Search among crystals that contain tin for a target maximum zone-centre phonon frequency without LO shift

The question was which of 10 crystals that contain tin has a maximum zone-centre phonon frequency without LO shift of 617 cm⁻¹, within 20 cm⁻¹. We calculated the maximum zone-centre phonon frequency without LO shift for one candidate at a time with SevenNet-l3i5 in SevenNet 0.13.0.

We used the known mean atomic mass of the candidates, listed here.

```
candidate    structure  mean atomic mass (u)
ZrSn2Pb3O9        Pmm2                    73
Ti4AlMo2Sn        R-3m                    66
InAgSnO4        Pmc2_1                    58
BaZr2SnO6         Pmm2                    53
ZnCdSn2O4       P4/mmm                    60
Cu5Ag7Sn3Sb       Pmm2                    97
HfCu4SnO8         P2/m                    49
Ca2NbSnO6         Pmm2                    39
TiSiSn2O8        I-4m2                    37
HfGe2SnO8          I-4                    48
```

Among crystals that contain tin, a higher mean atomic mass had mostly gone with a lower maximum zone-centre phonon frequency without LO shift in earlier results, and we chose candidates accordingly.

1. The search began with TiSiSn2O8. Its maximum zone-centre phonon frequency without LO shift was 913 cm⁻¹.
2. Too high. The next candidate, ZnCdSn2O4, had a higher mean atomic mass of 60 u and came out at 252 cm⁻¹.
3. From a linear estimate through the last two results, the target lay near a mean atomic mass of 47 u. Of the candidates left, HfGe2SnO8 came closest with 48 u. It gave 756 cm⁻¹.
4. This was too high, so a crystal with a higher mean atomic mass came next: InAgSnO4, whose mean atomic mass is 58 u. It gave 599 cm⁻¹.

It was within the tolerance, so this crystal was the one sought and the search stopped.